### Screening crystals that contain thallium for a given maximum zone-centre phonon frequency without LO shift

Among 12 crystals that contain thallium, we look for a maximum zone-centre phonon frequency without LO shift of 238 cm⁻¹, within 20 cm⁻¹. The maximum zone-centre phonon frequency without LO shift of each candidate is calculated in turn, with PBE in VASP.

For each candidate, the mean nearest-neighbour distance is known from previous calculations. We list these values first.

| candidate | structure | mean nearest-neighbour distance (Å) |
|---|---|---|
| Tl3I2Br | P-6m2 | 3.483 |
| Tl2Te5 | I4/m | 2.963 |
| TlAu3O2 | P-3m1 | 2.312 |
| KTlCl2 | P-3m1 | 3.215 |
| Tl3SbS3 | R3m | 2.720 |
| TlIO4 | F-43m | 2.082 |
| Li2InTl | F-43m | 3.039 |
| HfTl2As2S6 | P-3 | 2.486 |
| AlTlNi2 | P4/mmm | 2.667 |
| MgScTlAg | F-43m | 3.016 |
| MgZrTlAg | F-43m | 3.019 |
| LuTlTe2 | R-3m | 3.164 |

The search is guided by a trend seen in earlier results for crystals that contain thallium, where a larger mean nearest-neighbour distance mostly goes with a lower maximum zone-centre phonon frequency without LO shift.

We start with HfTl2As2S6. Its maximum zone-centre phonon frequency without LO shift is 361 cm⁻¹.

Too high. We therefore choose Tl3SbS3, with a larger mean nearest-neighbour distance of 2.720 Å, and obtain 309 cm⁻¹.

A straight line through the last two results puts the target at a mean nearest-neighbour distance of about 3.040 Å. Of the candidates left, Li2InTl comes nearest, with 3.039 Å, and it gives 238 cm⁻¹.

That is within the tolerance, so this crystal is the one we wanted.